This section finds, by MACE-MPA-0 calculations in MACE, the biaxial strain in the (010) plane at which the volume per atom of VCoSi (Pnma) comes within 0.006 Å³ of 12.119 Å³. Calculations are available only at 0, +1, +2 and +3 %.

The search begins at 0 % with a result of 12.054 Å³.

It is known that stretching a crystal usually gives it more volume. As the value so far is too low, the search continued with +2 %. The result was 12.161 Å³.

A straight line through the last two results puts the target near +1.2 %. At +1 %, the nearest setting available, the value is 12.117 Å³.

This meets the target within the tolerance. No further runs were made.